Tuning the volume per atom of Hf3Ta3BC5 (Cm) by biaxial strain in the (001) plane

The question considered here is the biaxial strain in the (001) plane at which Hf3Ta3BC5 (Cm) attains a volume per atom of 11.84 Å³, with a tolerance of 0.03 Å³. Calculations with PBEsol, carried out in the unnamed plane-wave code, are used to answer it. Calculations are available only at -1.6, -0.8, 0, +0.8 and +1.6 %.

The first run, at -0.8 %, gives 11.56 Å³.

Stretching a crystal usually gives it more volume, as is known. As the value so far is too low, the search continues with +0.8 %, which produces 11.82 Å³.

The result meets the target of 11.84 Å³ within the tolerance, so the search stops after two runs.